Strain along [110] under uniaxial stress as a means of setting the density of Fe3Pt (Cu3Au type)

This section determines the strain along [110] under uniaxial stress at which Fe3Pt (Cu3Au type) attains a density of 12.029 g/cm³, within 0.005 g/cm³, using PBEsol calculations carried out in Quantum ESPRESSO 7.5. Calculations are available at 0, +1.5, +3 and +4.5 % and at no other settings.

At +4.5 %, the starting point, the result is 11.998 g/cm³. It is known that stretching a crystal usually lowers its density. Given a value that is too low, the search turns to +1.5 %, where the result is 12.059 g/cm³.

A straight line through the last two runs reaches the target at about +3.0 %. The nearest available setting is +3 %, which gives 12.026 g/cm³. Here the result agrees with the target of 12.029 g/cm³ to within the tolerance, and the search closes after three runs.